# Choosing strain along [001] under uniaxial stress to set the uniaxial stress of Sb2Te3 (Pnma)

At which strain along [001] under uniaxial stress does the uniaxial stress of Sb2Te3 (Pnma) reach -0.489 GPa, within 0.090 GPa? I answer this with PBE+D3(BJ) calculations in VASP 6.6.1. Runs are available at -2.4, -1.2, +1.2 and +2.4 % and at no other settings.

I start at +2.4 % and obtain 0.920 GPa. My current result is too high, and more stretching needs more tensile stress. I therefore chose +1.2 % and obtained 0.465 GPa. The linear estimate from the last two runs is about -1.3 %. I run the closest setting, -1.2 %, and get -0.471 GPa. That is within the tolerance, so the search ends here.